Which of 12 crystals that contain aluminium has an effective electron mass of 0.397 mₑ, within 0.030 mₑ? I calculate the effective electron mass with PBE in Quantum ESPRESSO 7.5, one candidate at a time.

Earlier calculations provide the minimum direct gap for each candidate, as follows.

| candidate | structure | minimum direct gap (eV) |
|---|---|---|
| Al2GaIn2P5 | Cm | 1.4 |
| BeAl2O4 | Pnma | 6.1 |
| AlGa2As2P | I-4m2 | 1.1 |
| LuAlGaInO6 | Cm | 2.3 |
| YScAl2O6 | P4/mmm | 2.1 |
| AlGaInP3 | Imm2 | 1.3 |
| AlGaSbAs | Cm | 0.3 |
| Al3GaS6 | R3 | 2.1 |
| AlIn4AsP4 | Imm2 | 0.5 |
| AlGa3In2N6 | P3m1 | 0.5 |
| YAl4N5 | I4/m | 2.8 |
| Sc2AlInN4 | P2/m | 1.5 |

In earlier results for crystals that contain aluminium, the effective electron mass mostly rises with the minimum direct gap, so a larger minimum direct gap points to a larger effective electron mass. I picked candidates on that basis.

My first calculation is for AlGaSbAs and gives 0.046 mₑ. Since the value is below the target, I choose LuAlGaInO6, whose minimum direct gap is larger at 2.3 eV. Its result is 0.296 mₑ. A linear estimate from the last two results points to a minimum direct gap near 3.1 eV. The closest remaining candidate is YAl4N5, at 2.8 eV, which gives 0.411 mₑ. It matches the target of 0.397 mₑ, so the search ends with this crystal.